This entry searches for the pressure at which SrMgSO (R3m) has a density of 4.25 g/cm³, within 0.03 g/cm³. All runs use PET-MAD-S 1.6 in UPET. Runs are available only at 0, 4, 8, 12 and 16 GPa.

First run: 0 GPa, giving 3.75 g/cm³. The value so far is too low. Since pressure raises the density, the next setting is 8 GPa. It gives 4.11 g/cm³.

By a straight line through the last two results, the target lies near 11.1 GPa. So the next run is at 12 GPa. It gives 4.25 g/cm³. This meets the target of 4.25 g/cm³. No further runs.

Each run from the text above is listed here in the order it was done.

| pressure (GPa) | density (g/cm³) |
|---|---|
| 0 | 3.75 |
| 8 | 4.11 |
| 12 | 4.25 |